For W2SeS3 (single layer), we search for the strain along a shortest lattice vector under uniaxial stress that gives a band gap of 1.80 eV within 0.02 eV. The runs use GFN1-xTB in tblite. Calculations are available only at 0, +1, +2 and +4 %.

We start at 0 %. This gives 2.14 eV. The search began at an end of the available settings. That result exceeds the target. The next candidate is +1 %, on the only side left. It yields 2.07 eV.

A straight line through the last two points meets the target near +4.9 %. We take +4 %, the nearest setting, which gives 1.80 eV. It matches the target of 1.80 eV within the tolerance. No further runs are needed.